The aim of this numerical experiment is to find, among 8 crystals of space group R-3m, one whose density of states near the Fermi level is 0.225 states/eV per atom within 0.010 states/eV per atom. The density of states near the Fermi level is calculated with MS0 in VASP 6.6.1, one candidate at a time. The following table lists the volume per atom of each candidate, as known from earlier calculations.

```
candidate  volume per atom (Å³)
YZrN2                      13.1
Lu2C                       20.4
Y2C                        23.2
GaIr                       14.0
LuZrN2                     12.5
TaNiSi4                    14.6
TiNiSi4                    14.6
LaZrN2                     14.5
```

Earlier results for crystals of space group R-3m show that those with a larger volume per atom mostly also have a higher density of states near the Fermi level, and this guides the choice of the next candidate. The first candidate is TaNiSi4, for which the density of states near the Fermi level comes out as 0.407 states/eV per atom. This is too high, so the next candidate should have a smaller volume per atom. We choose LuZrN2, whose volume per atom is 12.5 Å³, and obtain 0.230 states/eV per atom. This lies within the tolerance around the target of 0.225 states/eV per atom, so this crystal is the one sought, found after two runs.